**A search of crystals of two elements for a chosen elastic constant C11**

An elastic constant C11 of 156.15 GPa, within 10.00 GPa, is sought among 15 crystals of two elements. The elastic constant C11 of each candidate is obtained separately from a PBE calculation in GPAW.

Earlier calculations have already provided the volume per atom of every candidate, summarised in the table that follows.

| candidate | volume per atom (Å³) |
|---|---|
| WO3 (P4/nmm) | 14.3 |
| CaHg (CsCl type) | 27.6 |
| SiPb (zinc blende) | 30.9 |
| SrC2 (I4/mmm) | 19.2 |
| Fe3Ge (Fm-3m) | 11.8 |
| CdPd (CsCl type) | 17.5 |
| ZnCu (CsCl type) | 13.1 |
| Si5Sn (I-4m2) | 22.7 |
| TaAs (I4_1md) | 17.6 |
| TaGe (zinc blende) | 25.1 |
| SrSe (rock salt) | 31.3 |
| SiSn (P-6m2) | 27.8 |
| CuPd (CsCl type) | 13.8 |
| NbW (CsCl type) | 16.9 |
| LaHg (CsCl type) | 30.2 |

For crystals of two elements, earlier calculations indicate that where the volume per atom is larger, the elastic constant C11 is mostly lower. This trend steers the search.

The first candidate is LaHg, with a calculated elastic constant C11 of 59.96 GPa. Since the result lies below the target, the next candidate should have a smaller volume per atom. The crystal Si5Sn, with 22.7 Å³, gives 149.77 GPa. The value is close enough to the target of 156.15 GPa, so the search ends with this crystal.